# Finding the biaxial strain in the (0001) plane that gives GeBi2Te4 (R3m) the wanted volume per atom

Our question is this: which biaxial strain in the (0001) plane brings the volume per atom of GeBi2Te4 (R3m) to 32.180 Å³, to within 0.080 Å³? To find out, we run calculations with r2SCAN+rVV10 in the unnamed code. For this question, the runs are limited to -3, -1.5, 0, +1.5 and +3 %. Other settings cannot be computed here.

The first run, at 0 %, gives 32.618 Å³. The current result is too high. We can use what we know, namely that stretching a crystal usually gives it more volume, to pick −1.5 % as the next setting. It gives 32.204 Å³. That is close enough to the target of 32.180 Å³, so the search stops here after two runs.